We search 14 films with (110) faces that contain phosphorus for an ionisation energy of 6.167 eV within 0.070 eV, running HSE06@PBE in GPAW for one candidate after another. Structure relaxation was done earlier, with PBEsol.

The band gap of each candidate is known from earlier calculations:

| candidate | crystal structure | film | band gap (eV) |
|---|---|---|---|
| AlP(110) | zinc blende | 9.7 Å | 1.68 |
| CdGeP2(110) | I-42d | 8.1 Å | 1.51 |
| BPC2(110) | P222_1 | 14.3 Å | 0.91 |
| In2PN(110) | – | 8 Å, N at the surface | 0.28 |
| LiZn2AgP2(110) | – | 8 Å, Ag at the surface | 1.18 |
| GaAlP2(110) | I-42d | 3.9 Å | 2.81 |
| In2SbP(110) | – | 8 Å, Sb at the surface | 0.98 |
| In2AsP(110) | – | 8 Å, As at the surface | 1.71 |
| BP(110) | zinc blende | 6.4 Å | 1.46 |
| LiZnP(110) | – | 8 Å, Li at the surface | 2.04 |
| LuPO4(110) | I4_1/amd | 9.6 Å | 6.53 |
| MgSiP2(110) | I-42d | 12.2 Å | 1.90 |
| B3AsP2(110) | – | 10 Å, As at the surface | 1.28 |
| Ga3AsP2(110) | Cmc2_1 | 11.4 Å | 2.02 |

In earlier results for films with (110) faces that contain phosphorus, the ionisation energy is mostly higher where the band gap is larger. The search relies on this within these crystals.

For In2PN(110), the first candidate, the calculated ionisation energy is 5.360 eV. Too low. The next candidate, BP(110), has a larger band gap of 1.46 eV and gives 6.218 eV. With this result, the sought crystal is found and the search is complete.